The question is which of 14 crystals of space group P4/mmm that contain oxygen reaches an elastic constant C12 of 88 GPa, within 3 GPa. Each candidate is calculated in turn, with MACE-MPA-0 in MACE 0.3.16. Earlier calculations give the mean nearest-neighbour distance of each candidate. The table lists them.

| candidate | mean nearest-neighbour distance (Å) |
|---|---|
| Ca2ZrTaO6 | 2.1866 |
| TiAl2PbO6 | 1.9886 |
| SrCaHf2O6 | 2.2307 |
| KScTi2O6 | 2.0726 |
| SrZrSeO2 | 2.4124 |
| Ca2ZrTiO6 | 2.1438 |
| Ba2VSbO6 | 2.1869 |
| NaLiIn2O2 | 2.2322 |
| BaCaTa2O6 | 2.1908 |
| Ti2GeSnO6 | 2.1139 |
| Ca2TiSiO6 | 1.9799 |
| KYNb2O6 | 2.1786 |
| Ba2CaTa3O9 | 2.2015 |
| SrPdO2 | 2.2075 |

Guide for the search: in earlier results for crystals of space group P4/mmm that contain oxygen, the elastic constant C12 is mostly lower where the mean nearest-neighbour distance is larger.

1. First candidate: TiAl2PbO6. Its elastic constant C12 comes out at 145 GPa.
2. Above the target. Next candidate: Ca2ZrTaO6, with a larger mean nearest-neighbour distance of 2.1866 Å. Result: 166 GPa.
3. Ca2ZrTaO6 moved the value away from the target, against the rule of thumb. The mean nearest-neighbour distance alone does not decide the result. The search continues. To bring the value down, we move to SrZrSeO2, which has a larger mean nearest-neighbour distance (2.4124 Å). Its result is 88 GPa.

This crystal meets the target. The search is complete.